## Searching crystals that contain copper for a wanted longitudinal speed of sound

I want to find which of 12 crystals that contain copper has a longitudinal speed of sound of 4.931 km/s, within 0.080 km/s. I calculate the longitudinal speed of sound one candidate at a time with PET-OMat-S in UPET. Below is the volume per atom of each candidate, taken from earlier calculations.

```
candidate    structure  volume per atom (Å³)
Co3Cu3Sb2         Amm2                 13.57
ScGaCu2Se4         I-4                 23.63
InCuSn            P3m1                 21.86
Co2Cu2Pt           R3m                 12.51
Cu3AgP4Se4          Pm                 20.65
CuPd2Sb           P3m1                 17.42
NiCuTeSe           R3m                 17.85
Co3Cu2AgSn2       Pmm2                 14.39
Ta2Cu3          I4/mmm                 14.41
Al3CuRu2        P4/mmm                 13.51
CoNi2Cu           P3m1                 11.05
FeCo2Cu         P4/mmm                 11.29
```

Among crystals that contain copper, a larger volume per atom has mostly gone with a lower longitudinal speed of sound in earlier results, so I let that guide which candidate to try.

I start with Co3Cu2AgSn2, which gives 4.262 km/s.

Too low, so I move to a smaller volume per atom and pick FeCo2Cu (11.29 Å³). The result is 5.626 km/s.

Going by a straight line through the last two results, the target lies near a volume per atom of 12.87 Å³. The closest remaining candidate is Co2Cu2Pt, at 12.51 Å³, which gives 4.888 km/s.

So this is the one, found after three runs.